Finding the biaxial strain in the (001) plane that gives Si7Ge (P-43m) a chosen in-plane stress

For Si7Ge (P-43m), we look for the biaxial strain in the (001) plane that gives an in-plane stress of 1.7 GPa, to within 0.3 GPa. Each run is a Tersoff calculation in LAMMPS. The choice is restricted to -2.4, -1.2, +1.2 and +2.4 %, since these are the only settings at which a run can be made.

At -1.2 %, the starting point, the result is -1.8 GPa. So far the value is too low. Physics gives a clear hint here: more stretching needs more tensile stress. Following that hint, we move to +1.2 % and obtain 1.7 GPa. The search is finished, since this value is close enough to 1.7 GPa. It took two runs.